**Biaxial strain in the (001) plane needed for Sr2TiSnO6 (Fm-3m) to reach a target minimum direct gap**

The task was to find the biaxial strain in the (001) plane at which the minimum direct gap of Sr2TiSnO6 (Fm-3m) reached 3.42 eV, within 0.02 eV. This was determined with r2SCAN calculations in VASP 6.6.1. Structural relaxation had been done separately, with PBEsol. The calculations could be set up at -2, -1, 0, +1 and +2 % and at no other settings.

Run one was done at 0 % and gave 3.59 eV. The first value was above the target. A probe at -1 % was made next and yielded 3.62 eV. That step was in the wrong direction. A run at +2 % on the opposite side followed and returned 3.38 eV. Since the results at 0 % and +2 % bracketed the target, the next run was at +1 %, between them. This gave 3.48 eV. Although 3.42 eV fell between the results for +1 % and +2 %, neither was within the tolerance, and these two settings were adjacent. The closest run was +2 %, which gave 3.38 eV. By linear interpolation, the target corresponded to about +1.6 %.